## Target transverse speed of sound within a set of crystals that contain calcium

The aim is to find which of 14 crystals that contain calcium has a transverse speed of sound of 3.93 km/s, to within 0.10 km/s. The transverse speed of sound is calculated for one candidate at a time with PET-MAD-S 1.6 in UPET 0.3.1. The candidates and their volume per atom, as obtained in earlier calculations, are tabulated below.

```
candidate	structure	volume per atom (Å³)
Ca2Cl3F	Pmn2_1	21.386
Ca3SnTe4	Pm-3m	32.372
CaBe2N2	P-3m1	9.118
CaSnTe2	P4/mmm	32.358
CaZn2Cu3	Cmmm	15.554
Ca2AuN	R3m	20.107
CaAl4PbSe8	P422	25.904
SrCaBi	Imm2	36.194
CaCuAuSn2	P2/m	22.885
CaGa2GeTe	P6_3mc	26.197
Ca2BiCl	P3m1	34.967
CaMgS2	P4/mmm	20.594
CaClF	P4/nmm	17.173
Ca2Sn5Pb	Pmmm	27.152
```

Previous results show a tendency, within crystals that contain calcium, for a larger volume per atom to go with a lower transverse speed of sound. This informs the order in which candidates are examined.

The first candidate is Ca2BiCl, whose transverse speed of sound comes out at 1.12 km/s. This is too low, so a crystal with a smaller volume per atom comes next: Ca2AuN, whose volume per atom is 20.107 Å³. It gives 2.29 km/s. Since the result is below the target, CaBe2N2 is chosen next for its smaller volume per atom of 9.118 Å³. Its result is 6.76 km/s. Drawing a straight line through the two latest results gives a volume per atom of about 16.075 Å³. CaZn2Cu3, with 15.554 Å³, is the nearest of those remaining and gives 2.44 km/s. No crystal meeting the requirement was identified. The results gathered so far, together with the selection rule, indicate a volume per atom in the range 9.118 Å³ to 15.554 Å³. There is no untried candidate in that range. Of the crystals examined, CaZn2Cu3 came nearest, at 2.44 km/s.